Selecting one of the crystals that contain strontium by formation energy

The aim is to find which of 12 crystals that contain strontium has a formation energy of -3.4151 eV/atom, to within 0.1000 eV/atom. The formation energy is calculated for one candidate at a time with PW91 in SIESTA 5.4.2.

The candidates and their volume per atom, as obtained in earlier calculations, are tabulated below.

```
candidate,structure,volume per atom (Å³)
Ba2SrHf3O9,P4/mmm,14.6
Sr2TiSnO6,Pmm2,13.3
Sr3In,Fm-3m,39.4
SrH2,Pnma,15.0
SrCaSn2O6,P4/mmm,13.9
BaSrTi2O6,P4mm,12.7
Sr2ZrHfO6,I4/m,14.1
SrSi2Pb2,P-3m1,29.7
SrF2,fluorite,16.7
SrAl2,cubic Laves,23.7
Sr2TiOsS6,I4/m,21.0
Sr3LiNbO6,R-3c,14.3
```

Earlier results for crystals that contain strontium show that those with a larger volume per atom mostly have a higher formation energy, and this guides the choice of candidates.

Starting with SrH2 gives a formation energy of -0.6989 eV/atom. This is too high, so a crystal with a smaller volume per atom comes next: BaSrTi2O6, whose volume per atom is 12.7 Å³. It gives -3.4027 eV/atom. This is the crystal that was sought, and the search ends here.